## Setting the lattice parameter c of GeSn3O8 (C2/m) through the choice of share of Sn replaced by Ti

Question: at which share of Sn replaced by Ti does the lattice parameter c of GeSn3O8 (C2/m) reach 4.7550 Å, within 0.0080 Å? We answer it with calculations using MACE-MPA-0 in MACE. The available settings are 0, 33.3, 66.7 and 100 %. There are no runs at any other setting.

The first run is at 66.7 % and gives 4.6620 Å. 100 % next, since the result is too low and a single run shows no direction. It gives 4.6036 Å. A straight line through the last two runs reaches the target at about 14 %. The nearest available setting is 0 %, which gives 4.7599 Å. This lies within the tolerance of the target, and the search is done.